For TaSi2 (I4/mmm), the thickness of a film with (001) faces is adjusted until the surface energy comes to 2.259 J/m², within 0.007 J/m². The surface energy is calculated with PBEsol in GPAW 26.7.0. Runs are available only at 4.1, 8.2, 12.3 and 16.3 Å.

At 16.3 Å, the first run gives 2.126 J/m².
The starting setting was the most extreme one available. Its value fell short of the target. Settings on the far side do not exist, so the search moved the other way. With 8.2 Å, the value is 2.173 J/m².
The value moved toward the target but fell short. So the next run goes further, to 4.1 Å. It gives 2.262 J/m².
This meets the target. At 4.1 Å, the value is 2.262 J/m².

The following table gives every run from the text above. The rows follow the order of the runs.

```
thickness (Å)  surface energy (J/m²)
16.3                           2.126
8.2                            2.173
4.1                            2.262
```